Here 13 crystals that contain oxygen are searched for a density of 7.0 g/cm³, within 0.3 g/cm³, with one candidate at a time calculated by rev-vdW-DF2 in VASP. For every candidate the mean atomic mass is already known, as listed below.

| candidate | mean atomic mass (u) |
|---|---|
| WSeO (P-6m2) | 93 |
| Sc6Al2O (Fm-3m) | 38 |
| AlPO4 (I-42m) | 20 |
| TaRuPb2O6 (Pmm2) | 79 |
| Ca2MgO3 (Immm) | 25 |
| TaInPb2O6 (Pmm2) | 81 |
| PdSeO3 (P2_1/m) | 47 |
| CdO (rock salt) | 64 |
| CaCuSnO3 (P4mm) | 45 |
| Pb3P2O8 (R-3m) | 62 |
| SrSnO2 (P4mm) | 60 |
| CdGeO2 (P4/nmm) | 54 |
| MgHgO2 (R-3m) | 64 |

For crystals that contain oxygen, earlier results indicate that the density is mostly higher where the mean atomic mass is higher. The search uses this as a guide.

1. To begin with, Sc6Al2O is calculated and yields 3.3 g/cm³.
2. Since the result is too low, the next candidate has a higher mean atomic mass. This is CdO, at 64 u, and it gives 8.0 g/cm³.
3. By a linear estimate from the last two results, the target corresponds to a mean atomic mass of about 58 u. The closest remaining candidate, SrSnO2 at 60 u, gives 5.8 g/cm³.
4. Too low a result calls for a higher mean atomic mass, and Pb3P2O8, with 62 u, gives 7.6 g/cm³.

No crystal was found. According to the guiding rule and the values computed so far, the wanted structure should have a mean atomic mass between 60 u and 62 u, but no untried candidate has a value in that range. The closest result was the 7.6 g/cm³ obtained for Pb3P2O8.